What pressure brings the change in volume per atom of AlAgSe2 (I-42d) to -0.8 %? We accept anything within 0.1 % and find it with PBEsol calculations in the unnamed code. Keep in mind that runs are possible only at 0.5, 1, 1.5 and 2 GPa, and at no other setting.

A first run at 1.5 GPa gives -2.3 %.

That is too low, and from one run we can't tell which way to go. So we try 2 GPa as well, which gives -3.0 %.

The linear estimate from the last two runs is about 0.43 GPa. We take 0.5 GPa, the nearest setting we have, which gives -0.8 %.

That falls within the tolerance, so we are done.